### Finding the share of Co replaced by Ir that gives MnCoGe2 (P6/mmm) a set density

The task: find the share of Co replaced by Ir that gives MnCoGe2 (P6/mmm) a density of 9.57 g/cm³, within 0.10 g/cm³. We calculate with PBEsol in the unnamed code. Only a fixed set of settings is available: 0, 33.3, 66.7 and 100 %.

The search starts at 100 %, with a result of 10.28 g/cm³. The first run used a setting at one end of the range and gave a value that is too high. Only settings on one side remain. The next run therefore uses 66.7 %, which gives 9.51 g/cm³. We are within the tolerance now, and the search stops after two runs.